I looked for the share of Ge replaced by Si that gives Ge2Sn3 (Cm) a lattice parameter a of 7.689 Å, allowing 0.008 Å either way. The calculations use PET-OMat-S in UPET. The available runs cover 0, 25, 50, 87.5 and 100 % and nothing in between.

The first run, at 0 %, gives 7.726 Å. My first run used a setting at one end of the available range, and the value came out too high. That left only the settings on one side. I ran 25 % next, and it gave 7.689 Å. This lies close enough to the target of 7.689 Å, and I stopped after two runs.